# Biaxial strain in the (001) plane required for a target density in TiGa5Cu2 (I4/mmm)

The question addressed is at which biaxial strain in the (001) plane the density of TiGa5Cu2 (I4/mmm) comes to 7.55 g/cm³, within 0.01 g/cm³. It is answered with r2SCAN calculations in VASP. Runs are possible only at the following settings: -1, -0.5, 0, +0.5 and +1 %.

The initial calculation is performed at 0 % and yields 7.57 g/cm³. The value obtained so far is too high. Since stretching a crystal usually lowers its density, +0.5 % was run next, and 7.54 g/cm³ was obtained.

This meets the target: at +0.5 %, a value of 7.54 g/cm³ is obtained. For exactly 7.55 g/cm³, interpolation between the runs indicates a setting of about +0.333 %.